At which biaxial strain in the (001) plane does the band gap of Sr2HfTiO6 (Amm2) reach 2.438 eV, within 0.006 eV? PBE calculations in VASP answer this. All structures come from an earlier relaxation with r2SCAN. Calculations are available only at the following settings: -0.75, 0, +0.75 and +1.5 %.

Starting at -0.75 %, the value comes out as 2.564 eV. Because the first setting lay at the limit of the range and the value came out too high, only one side is left to search. The run at 0 % gives 2.516 eV. A linear estimate from the last two runs points to about +1.22 %. The closest setting available is +1.5 %, which gives 2.437 eV. The result meets the target of 2.438 eV within the tolerance, so no further run is needed. The search took three runs.

The complete sequence of runs is summarised below.

| strain (%) | band gap (eV) |
|---|---|
| -0.75 | 2.564 |
| 0 | 2.516 |
| 1.5 | 2.437 |